We seek the biaxial strain in the (010) plane at which the strain normal to the plane of CdAg7 (Cmmm) equals -1.563 % to within 0.300 %. The calculations use LDA as implemented in SIESTA 5.4.2. Runs are limited to -2, -1, +1 and +2 %, and no intermediate settings are available.

A first calculation is made at +2 % and gives -3.083 %. So far the value is too low. It is known that a crystal that is stretched in a plane usually gets thinner across it. The search therefore moves to -1 %, which gives 1.458 %. The last two results define a straight line that meets the target at about +1.0 %. At +1 %, the nearest setting available, the value is -1.451 %. This agrees with the target of -1.563 % within the tolerance, and the search ends after three runs.